At which share of Ge replaced by Sn does the density of SiGe (zinc blende) reach 4.120 g/cm³, within 0.040 g/cm³? We answer this with GFN1-xTB calculations in tblite. Keep in mind that runs can be done at 0, 25, 50 and 100 % and nowhere in between.

The first run, at 0 %, gives 3.614 g/cm³. The first result, taken at an end of the range, was too low. That leaves settings on one side only, so we go on with 25 %, which yields 3.886 g/cm³. A linear estimate from the last two runs points to about 47 %, so we run at 50 %, the closest setting, and get 4.119 g/cm³. That is close enough to 4.120 g/cm³, so we stop.